### Finding the strain along [0001] under uniaxial stress at which WMoTeSe3 (P3m1) has the desired volume per atom

At what strain along [0001] under uniaxial stress does the volume per atom of WMoTeSe3 (P3m1) reach 19.503 Å³, within 0.020 Å³? This is determined by calculations with PET-OMAD-S+D3(BJ) in UPET. The runs are restricted to the settings -2.4, -1.6, -0.8 and 0 %. Intermediate values cannot be computed.

A first run is made at 0 %. It gives 19.745 Å³.

The value obtained is too high. Physically, stretching a crystal usually gives it more volume. The search accordingly proceeds to -1.6 %, with a result of 19.512 Å³.

This is within the tolerance, and the search ends here.